Our task is to locate the biaxial strain in the (0001) plane that brings the c-axis Drude plasma energy of NbN (NiAs type) to 3.704 eV, within 0.020 eV, by means of r2SCAN calculations in the unnamed code. Only the settings -2, -1, 0, +1 and +2 % may be used for runs. Intermediate values are not accessible.

A first calculation at 0 % gives a value of 3.464 eV.

The value falls short of the target, but one run does not tell us which way to proceed. We therefore try +1 %, which gives 3.577 eV.

A linear estimate from the last two results places the target near +2.1 %. We therefore run at +2 %, the nearest setting available, and obtain 3.702 eV.

The result therefore meets the target within the tolerance. In total, three runs were needed.